**A chosen elastic constant C33 sought among crystals that contain indium**

Calculations with SevenNet-0 in SevenNet 0.13.0, one candidate at a time, look for an elastic constant C33 of 57.1 GPa within 8.0 GPa among 9 crystals that contain indium. Earlier calculations give the formation energy of each candidate:

| candidate | formation energy (eV/atom) |
|---|---|
| LiLa3In4 (I4mm) | -0.4958 |
| InCuSe2 (P6_3/mmc) | -0.2566 |
| La6ZnInC2 (P4/mmm) | -0.2755 |
| Sc2AlInO6 (R3) | -2.8959 |
| ScInN2 (P4/nmm) | -0.8287 |
| GaInS3 (R3c) | -0.4836 |
| In6Ni (P4/mmm) | -0.0472 |
| Y3AlIn2N6 (P3m1) | -0.8974 |
| ScGa2InN4 (P-42m) | -0.6068 |

For crystals that contain indium, earlier results link a higher formation energy mostly to a lower elastic constant C33. The choice of candidates follows this.

Starting with Sc2AlInO6: elastic constant C33 240.9 GPa. The value is above the target, so the next candidate has a higher formation energy. This is ScInN2 (-0.8287 eV/atom), which gives 253.7 GPa. The result for ScInN2 runs against the rule of thumb, showing that more than formation energy matters. The search continues. We are above the target, so we look for a higher formation energy. The choice falls on In6Ni, with -0.0472 eV/atom, which gives 54.7 GPa. Close enough to 57.1 GPa, so this is the crystal sought.